# Locating a specified band gap among crystals of space group P-3m1

Objective: identify which of 13 crystals of space group P-3m1 has a band gap of 0.54 eV, within 0.10 eV. The band gap is calculated with r2SCAN+D4 in VASP 6.6.1, one candidate at a time. Before these calculations, all structures had been relaxed with PBEsol.

The table below gives the mean atomic mass of every candidate, which is known beforehand.

| candidate | mean atomic mass (u) |
|---|---|
| AlGaCu2O4 | 36.0 |
| AlGaIn2O4 | 48.8 |
| BaCd2Sb2 | 121.1 |
| BaAg2S2 | 83.4 |
| BaCd2As2 | 102.4 |
| Ca3Sb2 | 72.8 |
| ZnCd2O3 | 56.4 |
| Sr2MgH6 | 22.8 |
| EuMg2Bi2 | 123.7 |
| Hg3Sb2 | 169.1 |
| SrZn2Sb2 | 92.4 |
| Mg2ZnO3 | 27.0 |
| Mg3Sb2 | 63.3 |

For crystals of space group P-3m1, earlier results show that those with a higher mean atomic mass mostly have a smaller band gap. The next candidate is chosen on this basis.

Starting with AlGaCu2O4, the calculated band gap is 1.73 eV. To bring the value down, a crystal with a higher mean atomic mass is taken: Ca3Sb2, at 72.8 u. Its result is 0.63 eV. This crystal is the one sought. The search is complete.